To identify a crystal with a density of states near the Fermi level of 0.275 states/eV per atom (tolerance 0.010 states/eV per atom) among 11 crystals of space group P3m1, LDA calculations were run in Elk for one candidate at a time. Before the properties were calculated, each structure had been relaxed at the rev-vdW-DF2 level.

The table below lists the mean atomic mass, known in advance for each candidate.

```
candidate   mean atomic mass (u)
ScInGe2Te5                   105
NbWSe2S2                      83
GaGe2SbTe5                   108
GeSn4C3                       73
TiWSe2S2                      76
PtMoTe3Se                    125
MoSnS4                        57
MoSnTe4                      121
PtTeSe                       134
VPtSnSe6                      93
TaMoTeSe3                    107
```

Earlier results for crystals of space group P3m1 showed that those with a higher mean atomic mass mostly had a higher density of states near the Fermi level. This guided the choice of candidates.

1. Starting with GaGe2SbTe5, we obtained 0.302 states/eV per atom.
2. The result was too high, so a crystal with a lower mean atomic mass was chosen next: ScInGe2Te5, with a mean atomic mass of 105 u. It gave 0.437 states/eV per atom.
3. The result for ScInGe2Te5 moved away from the target, against the rule of thumb, so the mean atomic mass did not determine the outcome by itself. The search continued. The next candidate, TiWSe2S2, was chosen for its lower mean atomic mass of 76 u, because the previous value was too high. It gave 0.272 states/eV per atom.

This value agreed with the target of 0.275 states/eV per atom within the tolerance, and the crystal was taken as the one sought.